### Search among films with (110) faces that contain rhodium for a given net spin moment per atom

The aim was to find which of 11 films with (110) faces that contain rhodium had a net spin moment per atom of 2.147 μB, within 0.070 μB. The net spin moment per atom was calculated with PBEsol in GPAW, one candidate at a time. The following table gives the mean nearest-neighbour distance of the candidates, as found in earlier calculations.

| candidate | crystal structure | film | mean nearest-neighbour distance (Å) |
|---|---|---|---|
| Ti5Al3Rh2(110) | – | 10 Å, Rh at the surface | 2.670 |
| NiRh2(110) | – | 8 Å, Ni at the surface | 2.479 |
| FePdRh2(110) | – | 8 Å, Fe at the surface | 2.579 |
| MnRh(110) | CsCl type | 6.3 Å | 2.542 |
| Zr2Fe3Rh5(110) | – | 10 Å, Zr at the surface | 2.569 |
| FeRh(110) | CsCl type | 6.3 Å | 2.539 |
| In2Fe3Rh5(110) | – | 10 Å, In at the surface | 2.549 |
| FeRh2(110) | – | 8 Å, Fe at the surface | 2.500 |
| MnRh2Sn(110) | Heusler | 8.8 Å | 2.624 |
| Al2Fe3Rh5(110) | – | 10 Å, Al at the surface | 2.542 |
| Fe2CoRh(110) | P4/mmm | 4.1 Å | 2.384 |

Earlier results for films with (110) faces that contain rhodium had shown that those with a larger mean nearest-neighbour distance mostly had a smaller net spin moment per atom. This guided the choice of candidates. First, MnRh(110) was calculated, giving 1.986 μB. The result fell short of the target, and FeRh(110), whose mean nearest-neighbour distance was 2.539 Å, was chosen for its smaller mean nearest-neighbour distance. It gave 2.104 μB. With this result, the crystal that had been sought was found after two runs.